### Setting the minimum direct gap of Mg3ZnO4 (Pm-3m) by biaxial strain in the (001) plane

At which biaxial strain in the (001) plane does the minimum direct gap of Mg3ZnO4 (Pm-3m) reach 5.004 eV, within 0.020 eV? G0W0@PBE calculations in VASP are used to find out. All calculations used structures relaxed beforehand with PBE. Runs are available only at -1, 0, +1 and +2 %.

Run 1 at 0 %: 5.159 eV.

Since the result lies above the target and the direction of change is not yet known, a second run follows at -1 %: 5.247 eV.

The last two results, joined by a straight line, point to about +1.8 %. We run the nearest available setting, +2 %, and obtain 4.852 eV.

A straight line through the last two runs reaches the target at about +0.8 %. The nearest available setting, +1 %, gives 5.006 eV.

This is within the tolerance, and the search ends.